SnSb (rock salt): finding the right strain along [001] under uniaxial stress for a target density

This search looks for the strain along [001] under uniaxial stress that brings the density of SnSb (rock salt) to 7.315 g/cm³ (tolerance 0.006 g/cm³). Calculations use LDA in Quantum ESPRESSO 7.5. The available settings are limited to -1, -0.5, 0, +0.5 and +1 %, and the answer must be sought among these.

First run at 0 %: 7.262 g/cm³. -1 % is the next setting to try, since the current value is too low and stretching a crystal usually lowers its density. It comes out at 7.318 g/cm³. This falls within the tolerance of the target, and the search ends after two runs. Between the runs, interpolation gives about -0.946 % for exactly 7.315 g/cm³.